This search goes through 12 crystals of space group I-42m to find one with a band gap of 2.60 eV, within 0.10 eV. Candidates are calculated one by one with r2SCAN, using GPAW. All structures had first been relaxed with PBEsol. The properties were then calculated with another method. For every candidate, the mean atomic mass is already known. It is listed in the table below.

```
candidate   mean atomic mass (u)
TiAu4S4                   107.11
Rb2ScInSe4                 80.82
MnCu2SnS4                  53.62
TiAg4S4                    67.51
TiCu4S4                    47.81
Al4As3P                    45.46
MgZn2CdO4                  41.43
GaIn3Te4                  115.57
ZnCu2GeS4                  49.17
NaTi2BiO6                  42.37
LaYAl2O6                   37.78
Ca2GaAgTe4                 96.02
```

The choice is guided by earlier results for crystals of space group I-42m. In these, the crystals with a higher mean atomic mass mostly have a smaller band gap. First, TiAu4S4 is calculated. The result is a band gap of 0.23 eV. The result is below the target. The next choice is a crystal with a lower mean atomic mass: MnCu2SnS4, at 53.62 u. It gives 0.00 eV. Against the expected tendency, MnCu2SnS4 moved the result away from the target. The mean atomic mass alone does not determine the outcome. The search goes on. To raise the result, we choose a lower mean atomic mass. The candidate LaYAl2O6 (37.78 u) gives 4.21 eV. Linear estimate from the last two results: mean atomic mass about 43.84 u. The nearest remaining candidate, NaTi2BiO6 at 42.37 u, gives 2.59 eV. The result lies within the tolerance around the target, which makes this crystal the answer to the search.